Search over strain along [010] under uniaxial stress for a specified volume per atom of CsB2C6 (Amm2)

The task is to find the strain along [010] under uniaxial stress at which the volume per atom of CsB2C6 (Amm2) reaches 15.72 Å³, to within 0.02 Å³. Calculations with PBE in GPAW 26.7.0 are used to answer it. Runs are limited to -1.6, -0.8, 0, +0.8 and +1.6 %, and no intermediate settings are available.

The first run, at 0 %, gives 15.64 Å³. With the current result too low, the search moves to +1.6 %, because stretching a crystal usually gives it more volume. The new value is 15.83 Å³. A straight line through the last two runs suggests +0.67 %. The nearest setting that can be used is +0.8 %, giving 15.73 Å³. The value falls within tolerance, which concludes the search after three runs.